Finding the strain along [001] under uniaxial stress that gives Ba2TiSnO6 (P4/mmm) a chosen mean nearest-neighbour distance

The goal is to find the strain along [001] under uniaxial stress that gives Ba2TiSnO6 (P4/mmm) a mean nearest-neighbour distance of 2.166 Å, within 0.001 Å. Calculations with PBEsol in VASP 6.6.1 are used for this. The calculations can only be done at -1, 0, +1 and +2 %.

I started at +2 %. This gives 2.168 Å. So far the result is too high. Since stretching a crystal usually moves its atoms apart, the next setting should be +1 %. The run with +1 % gives 2.166 Å. The result matches 2.166 Å within the tolerance. So the search stops after two runs.